Which strain along [100] under uniaxial stress gives InCuAu2Sn4 (P2/m) a volume per atom of 23.982 Å³, within 0.008 Å³? Each run is a PBEsol calculation in CP2K. Only the settings 0, +0.75, +1.5 and +2.25 % are open for runs.

At 0 % the calculation gives 23.823 Å³. The value so far is too low. Since stretching a crystal usually gives it more volume, the next setting is +0.75 %, which gives 23.874 Å³. A straight line through the last two runs reaches the target at about +2.34 %. Nearest available setting: +2.25 %, giving 23.981 Å³. This is within the tolerance, so the search ends.